## Selecting from films that contain phosphorus by electron affinity

The question is which of 15 films that contain phosphorus reaches an electron affinity of 3.68 eV, within 0.07 eV. We answer it by calculating one candidate after the other with PBEsol in VASP 6.6.1.

Earlier calculations give the following values of band gap for the candidates.

| candidate | crystal structure | film | band gap (eV) |
|---|---|---|---|
| RbBa2PCl2(11-20) | P-6m2 | 8.9 Å | 0.94 |
| ZnSiP2(110) | I-42d | 7.6 Å | 0.84 |
| Al2InPN2(11-20) | P3m1 | 5.2 Å | 0.52 |
| AlIn4As2P3(010) | Cm | 6.2 Å | 0.51 |
| Al2GaInSb2P2(010) | Cm | 10.4 Å | 0.68 |
| In5As4P(11-20) | R3m | 8.6 Å | 0.92 |
| AlGa4As3P2(100) | I-4m2 | 3.9 Å | 1.61 |
| Al2PN(010) | Cm | 5.2 Å | 1.66 |
| ZnGeP2(110) | I-42d | 5.8 Å | 0.15 |
| GaIn3P4(11-20) | R3m | 4.1 Å | 1.74 |
| Ga2PN(100) | Pmn2_1 | 3.5 Å | 2.61 |
| GaInAsP(11-20) | R3m | 4.1 Å | 1.67 |
| Al2GaAsP2(11-20) | P3m1 | 3.9 Å | 1.93 |
| AlGa2As2P(100) | I-4m2 | 7.9 Å | 1.00 |
| In4AsP2N(11-20) | R3m | 8.1 Å | 0.77 |

Earlier results for films that contain phosphorus show that those with a larger band gap mostly have a smaller electron affinity. We use this to guide the choice. The first candidate is Al2InPN2(11-20), and its electron affinity comes out as 4.59 eV. Since we are above the target, we choose a crystal with a larger band gap. AlGa2As2P(100), at 1.00 eV, gives 4.21 eV. The last two results, joined by a straight line, reach the target at a band gap of roughly 1.67 eV. GaInAsP(11-20), with 1.67 eV, is the nearest candidate left, and its result is 3.70 eV. That is close enough to the target of 3.68 eV, so this crystal is our answer.